The target here is a band gap of 0.43 eV for Ag2CO3 (P2_1/m), accepted within 0.01 eV. Runs at different values of the biaxial strain in the (100) plane are calculated with PBEsol in VASP until one meets it. Runs are available only at the following settings: 0, +1.5, +3 and +4.5 %.

A first run is made at 0 %. It gives 0.47 eV.

The first run used the setting at one end of the available range, and its result was too high. Only settings on one side of it remain, so the next run uses +1.5 %, which gives 0.43 eV.

That is close enough to the target of 0.43 eV, and the search stops after two runs.